The question is at which share of Ni replaced by Pt the shear modulus of YNiSb (half-Heusler) reaches 59.71 GPa, within 0.40 GPa. We answer it with r2SCAN+rVV10 calculations in the unnamed plane-wave code. We can only run the calculation at a fixed set of settings, namely 0, 25, 50, 75 and 100 %.

Starting at 0 %, the result is 63.37 GPa. So the opening run was at the edge of the range, and it gave too high a value. There is no room to go further out, which means every remaining candidate is on one side. We take 25 % next and get 59.90 GPa. That meets the target of 59.71 GPa within the tolerance. The search took two runs in total.